Calculations with PBEsol in VASP are used to find the strain along [100] under uniaxial stress that brings the transverse strain of In3Sb2As (Imm2) to −0.218 %, within 0.040 %. Calculations are available only at the following settings: -1.5, -0.75, +0.75 and +1.5 %.

The first run, at +1.5 %, gives −0.474 %. The value so far is too low. Since a crystal that is stretched in one direction usually shrinks across it, the next run uses −0.75 %, which gives 0.209 %. By a linear estimate, the target lies at about +0.66 %. The next run uses the nearest available setting, +0.75 %, and gives −0.240 %. With this value inside the tolerance, the search is complete after three runs.